The question is at which biaxial strain in the (001) plane the volume per atom of ZnHgS2 (Cm) reaches 22.49 Å³, within 0.02 Å³. I answered it with Stillinger-Weber calculations in LAMMPS. Only -0.8, 0, +0.8 and +1.6 % are available as settings for the runs, so intermediate values can't be checked directly.

The first setting tried is 0 %, which gives 22.34 Å³. As the value is too low and stretching a crystal usually gives it more volume, the search shifts to +0.8 %. That run gave 22.50 Å³. This one is inside the tolerance, which ends the search.